This entry searches 8 crystals of space group Pm that contain carbon for a mean nearest-neighbour distance of 1.99 Å, allowing a deviation of 0.01 Å. Each candidate is calculated separately with PBE in CP2K 2026.2. The mean atomic mass is already known for each candidate and is listed below:

| candidate | mean atomic mass (u) |
|---|---|
| Ti4Ru2C3N3 | 39.31 |
| ZrHf3Nb2C3N3 | 74.21 |
| Ta2Nb4C3N3 | 67.63 |
| Si2Ge3SnPbC | 76.50 |
| Si8GeC7 | 23.84 |
| Zr2Hf2Nb2C3N3 | 66.94 |
| Si2GeC | 35.20 |
| Hf4Nb2C3N3 | 81.49 |

Within crystals of space group Pm that contain carbon, earlier calculations show that a larger mean nearest-neighbour distance mostly accompanies a higher mean atomic mass. Candidates are chosen with this in mind.

The first candidate is Hf4Nb2C3N3, for which the mean nearest-neighbour distance comes out as 2.23 Å. As the result exceeds the target, the next candidate should have a lower mean atomic mass. Ti4Ru2C3N3, with 39.31 u, gives 2.06 Å. A lower mean atomic mass is called for, as the last value was too high. For Si8GeC7, with a mean atomic mass of 23.84 u, the calculation gives 1.92 Å. Drawing a straight line through the last two points, one expects the target at a mean atomic mass of roughly 31.58 u. Si2GeC, with 35.20 u, lies nearest to this and yields 2.04 Å. The search is concluded with a negative result. According to the results so far and the rule applied, the mean atomic mass of the sought crystal ought to lie in the interval from 23.84 u to 35.20 u. Every untried candidate lies outside it. The closest value recorded is 2.04 Å, for Si2GeC.